**Finding the pressure at which Cs3AuTe (P6_3/mmc) reaches a target minimum direct gap**

We look for the pressure that brings the minimum direct gap of Cs3AuTe (P6_3/mmc) to 1.4 eV (tolerance 0.1 eV), using PBEsol in GPAW. Runs are possible only at 0, 1, 2 and 4 GPa.

The first run, at 0 GPa, gives 2.0 eV. The first run sits at an end of the available range, and its value is too high. This leaves settings on one side only. The next run uses 2 GPa and gives 1.4 eV. The result is close enough to the target of 1.4 eV. The search stops here.